At which pressure does the density of ZnCd2S3 (Imm2) reach 4.66 g/cm³, within 0.02 g/cm³? Calculations with PBE in VASP answer this. Runs can only be done at 0, 1.5, 3 and 6 GPa.

The first setting is 0 GPa, and it gives 4.46 g/cm³. The current result is too low, and pressure raises the density. The search therefore continues with 1.5 GPa, which gives 4.57 g/cm³. A straight line through the last two runs reaches the target at about 2.7 GPa. The nearest available setting is 3 GPa, which gives 4.67 g/cm³. This is within the tolerance. The search is complete.